Which of 14 crystals that contain indium has an effective electron mass of 0.183 mₑ, within 0.020 mₑ? The effective electron mass is calculated for one candidate at a time with r2SCAN+D3(BJ) in the unnamed plane-wave code. The candidates and their band gaps, as found in earlier calculations, are these:

| candidate | band gap (eV) |
|---|---|
| LiIn2AgTe4 (I-4) | 1.321 |
| GaIn2Se3 (P1) | 1.006 |
| LiIn2AgS4 (I-4) | 1.780 |
| Al2GaInN4 (P-42m) | 2.423 |
| In4Te2SeS (P3m1) | 0.460 |
| Sc2AlInN4 (Cm) | 1.708 |
| ScAlIn2O6 (Cm) | 3.130 |
| In8TeSe6S (Cm) | 0.834 |
| In2SeS (P6_3mc) | 1.057 |
| In2Se3 (Pnma) | 1.260 |
| ScInN2 (Pmn2_1) | 1.906 |
| AlGaIn4P6 (Cm) | 1.498 |
| LuInCu2O4 (P-3m1) | 0.999 |
| AlGa2In3Sb6 (C2) | 0.416 |

Earlier results for crystals that contain indium show that those with a larger band gap mostly have a larger effective electron mass. This guides the choice among the candidates.

1. We begin with ScAlIn2O6. Its effective electron mass comes out as 0.342 mₑ.
2. The result is above the target. We turn to Al2GaInN4, whose band gap is smaller at 2.423 eV, and obtain 0.227 mₑ.
3. The last two results, joined by a straight line, reach the target at a band gap of about 2.152 eV. Next comes ScInN2, the closest left at 1.906 eV, which gives 0.350 mₑ.
4. For ScInN2 the value went the wrong way, although the rule of thumb suggested otherwise. The band gap alone does not decide the outcome. Since the value exceeds the target, In2SeS follows, with a smaller band gap of 1.057 eV. It yields 0.150 mₑ.
5. A straight line through the last two results puts the target at a band gap of about 1.197 eV. Of the remaining candidates, In2Se3 comes nearest, with 1.260 eV, and it gives 0.171 mₑ.

The search stops here, since this crystal meets the requirement. It took five runs.